The aim of this experiment is to find the biaxial strain in the (001) plane at which Be3CdO4 (Pm) has a density of 4.46 g/cm³, with a tolerance of 0.01 g/cm³. The runs use PBEsol in VASP 6.6.1. Calculations are available only at the following settings: -1.5, 0, +1.5 and +3 %.

Starting at -1.5 %, the result is 4.54 g/cm³.

The value so far is too high. Since stretching a crystal usually lowers its density, the next run moves to 0 %, which gives 4.46 g/cm³. The result lies close enough to the target of 4.46 g/cm³, and the search stops after two runs.